For Fe (bcc), find the share of Fe replaced by Ni that gives a distance to the site's neighbours of 2.4583 Å, within 0.0030 Å. Method PBE, program VASP. The settings are limited to 0, 3.12, 6.25 and 12.5 %.

Run 1, at 0 %, gives 2.4521 Å. Since the first run already sat at an end of the range and came out too low, the search can only move the other way. 6.25 % gives 2.4710 Å. The last two points, joined by a straight line, give about 2.1 %. Closest available is 3.12 %, giving 2.4664 Å. No match. The target of 2.4583 Å sits between the results for the adjacent settings 0 % and 3.12 %, both outside tolerance. 0 % is closest with 2.4521 Å. A straight line between the two results meets the target at roughly 1.4 %.

The runs described above are listed below in the order they were made.

| share replaced (%) | mean distance to neighbours (Å) |
|---|---|
| 0 | 2.4521 |
| 6.25 | 2.4710 |
| 3.12 | 2.4664 |